I ran PBEsol in VASP 6.6.1 to find the share of Zn replaced by Hg at which MgZn3Cd2O6 (Cm) reaches a volume per atom of 15.5 Å³. The tolerance was 0.2 Å³. The settings available to me are 0, 33.3, 66.7 and 100 %, and nothing in between.

I started at 33.3 %. That gives 14.1 Å³. The result falls short of the target. One run can't tell me which way to move, so I tried 100 % as well. It came out at 16.1 Å³.

Drawing a straight line through the last two points puts the target near 80 %. The nearest setting I can use is 66.7 %. It gives 15.1 Å³. The search ends without a match. The results for 66.7 % and 100 % bracket 15.5 Å³, and there is no setting between these two. Still, neither is close enough. I would report 66.7 %, which gives 15.1 Å³ and is the closer of the two. A linear estimate puts the crossing at about 80 %.